**Matching a required volume per atom within crystals of the WC type that contain cobalt**

Goal: pick, from 11 crystals of the WC type that contain cobalt, a crystal with a volume per atom of 12.99 Å³ within 0.10 Å³. The volume per atom comes from PBEsol runs in Quantum ESPRESSO, one candidate at a time.

We have the mean atomic mass for all candidates in advance, as listed here.

| candidate | mean atomic mass (u) |
|---|---|
| CoPd | 83 |
| CoRh | 81 |
| FeCo | 57 |
| CoIr | 126 |
| MnCo | 57 |
| CoPt | 127 |
| TiCo | 53 |
| AlCo | 43 |
| ZnCo | 62 |
| CoRu | 80 |
| CoNi | 59 |

Within crystals of the WC type that contain cobalt, a higher mean atomic mass mostly means a larger volume per atom, as earlier results show. This trend steers the selection.

The search begins with MnCo. Its volume per atom comes out at 10.00 Å³. To raise the value, we pick a crystal with a higher mean atomic mass, CoPt at 127 u. It gives 13.07 Å³. That result matches the target within the tolerance, and this crystal is the one the search looks for.